The question is which strain along [0001] under uniaxial stress brings the uniaxial stress of NaLiNb2O6 (R3) to 2.05 GPa, within 0.40 GPa. Runs with SevenNet-0 in SevenNet 0.13.0 are used to find it. The calculations are available only at the following settings: -3, -1.5, +1.5 and +3 %.

A first calculation is made at +3 %. It yields 4.06 GPa. The last result was too high. The correction follows from the fact that more stretching needs more tensile stress. The next run was made at -1.5 %. This gave -2.16 GPa. Drawing a straight line through the last two points places the target near +1.5 %. At +1.5 %, the nearest setting, the result is 2.05 GPa. This result lies within the tolerance, so the search ends here.